**Setting the minimum optical phonon frequency of BN (R3m) through the choice of biaxial strain in the (0001) plane**

The aim is the biaxial strain in the (0001) plane that brings the minimum optical phonon frequency of BN (R3m) to 635.5 cm⁻¹, within 1.0 cm⁻¹. Calculations with GFN1-xTB in tblite 0.8.0 answer this. Calculations are available only at -1, 0, +1 and +2 %.

The calculation at -1 % comes first and gives 622.7 cm⁻¹. With the first run at an end of the range and its value too low, the remaining candidates all lie on one side. 0 % comes next and yields 635.3 cm⁻¹. This lies within tolerance, so the search stops after two runs.